## Which of the crystals of space group C2 has the desired formation energy

The aim of this search is to find which of 13 crystals of space group C2 has a formation energy of -1.39 eV/atom, within 0.06 eV/atom. The formation energy is calculated with r2SCAN in VASP 6.6.1 for one candidate at a time. The following table collects the mean nearest-neighbour distance of every candidate, taken from earlier calculations.

```
candidate    mean nearest-neighbour distance (Å)
AlGa3Ru2                                  2.5607
Si8Ge3Sn                                  2.3987
Mg3Zn3Al4N8                               1.9397
Al3GaRu2                                  2.5643
Mg3Zn3Ga4N8                               1.9807
Zr3Ge3N8                                  1.8903
Mg2Ge2SbAs3                               2.5069
Ge2SnS6                                   2.2460
SiGeS2O2                                  1.8204
Mg3Zn3In4N8                               2.0470
Zn2Ge2As3P                                2.3859
Si11Ge                                    2.3572
Si2GeCO8                                  1.5332
```

Earlier results suggest a useful rule for crystals of space group C2: where the mean nearest-neighbour distance is larger, the formation energy is mostly higher as well. The search followed this rule in choosing candidates.

Starting with Ge2SnS6, the calculated formation energy is -0.34 eV/atom.

With the result too high, SiGeS2O2 is chosen next for its smaller mean nearest-neighbour distance of 1.8204 Å. It gives -1.43 eV/atom.

This crystal is therefore the one that was sought, found after two runs.